**Finding the strain along [0001] under uniaxial stress that gives Mg4SiGeO8 (P3m1) its target mean nearest-neighbour distance**

We want the strain along [0001] under uniaxial stress at which the mean nearest-neighbour distance of Mg4SiGeO8 (P3m1) comes to 1.7959 Å, give or take 0.0006 Å. Calculations with PET-MAD-S 1.6 in UPET should tell us. The settings available for runs are -1.6, -0.8, 0, +0.8 and +1.6 %, and only those.

First up is +1.6 %, giving 1.8076 Å. So far the result is too high. We know that stretching a crystal usually moves its atoms apart, so that points to +0.8 % as the next setting. It gives 1.8045 Å.

A linear estimate from the last two points puts the target near -1.42 %, so we run the closest setting, -1.6 %, and get 1.7962 Å. Good enough: it is inside the tolerance band around 1.7959 Å, so no further runs are needed.